This section traces a search for the share of Te replaced by S at which the density of Cd2TeSe (R3m) equals 5.128 g/cm³, within 0.020 g/cm³, based on PBE calculations performed in the unnamed code. No settings other than 0, 25, 50, 75 and 100 % were considered in the runs.

At 25 %, the initial run returns 5.353 g/cm³. As the result is too high and the direction of change is not yet known, a second calculation at 75 % follows, giving 5.140 g/cm³. With the result now inside the tolerance, the search ends. It required two runs in all.